## Screening crystals that contain sulfur for a given value of band gap

One candidate at a time, HSE06@PBE calculations in GPAW 26.7.0 give the band gap of 9 crystals that contain sulfur, with the aim of reaching 1.033 eV within 0.040 eV. The calculations start from structures that had been relaxed beforehand with r2SCAN+D3(BJ). For every candidate, the mean atomic mass is known in advance. The values are as follows.

\begin{tabular}{lrr}
\hline
candidate & structure & mean atomic mass (u) \\
\hline
HfSn2Se4S2 & Cm & 88.43 \\
GaTlS2 & P3m1 & 84.56 \\
HgPbS2 & R3m & 117.98 \\
Bi2S3 & R-3m & 102.83 \\
Ga2TeS2 & I4\_1md & 66.23 \\
MgIn2S4 & P6\_3mc & 54.60 \\
In3TeSeS & Cm & 97.18 \\
Hg3SO6 & P3\_121 & 72.98 \\
WSeS & P3m1 & 98.29 \\
\hline
\end{tabular}

Since earlier results for crystals that contain sulfur show that those with a higher mean atomic mass mostly have a smaller band gap, the mean atomic mass of each candidate offered a guide to where its band gap would lie. Starting with GaTlS2, the calculation gives 1.123 eV. This is above the target, and HfSn2Se4S2 is chosen next for its higher mean atomic mass of 88.43 u. It yields 1.042 eV. The search ends here, as this crystal is the one that was looked for.